Screening crystals of space group Pmn2_1 for a target formation energy

Task: among 12 crystals of space group Pmn2_1, find one with a formation energy of -0.802 eV/atom, within 0.030 eV/atom. Method: PBE+D3(BJ). Program: GPAW. One candidate per run. For every candidate, the mean atomic mass is known in advance. It is listed below.

| candidate | mean atomic mass (u) |
|---|---|
| VMoTeS3 | 61.78 |
| In2PBr | 85.13 |
| Re2TeSe3 | 122.82 |
| WS2 | 82.65 |
| TaIrS4 | 83.57 |
| VWTeS3 | 76.43 |
| Mo2TeSe3 | 92.74 |
| WTe2 | 146.35 |
| HfMoTe4 | 130.81 |
| NbAsO4 | 38.64 |
| NbSbTe4 | 120.84 |
| WSe2 | 113.93 |

Guide for the search: in earlier results for crystals of space group Pmn2_1, the formation energy is mostly higher where the mean atomic mass is higher.

1. The search starts with NbAsO4. Result: -1.912 eV/atom.
2. The last result is too low, so the search moves to a higher mean atomic mass. WSe2 (113.93 u) gives -0.457 eV/atom.
3. A straight line through the last two results puts the target at a mean atomic mass of about 96.08 u. Of the candidates left, Mo2TeSe3 comes nearest with 92.74 u, and it gives -0.572 eV/atom.
4. A straight line through the last two results puts the target at a mean atomic mass of about 50.36 u. Closest among those left is VMoTeS3 (61.78 u), which gives -0.807 eV/atom.

It matches -0.802 eV/atom within the tolerance. The search ends with this crystal.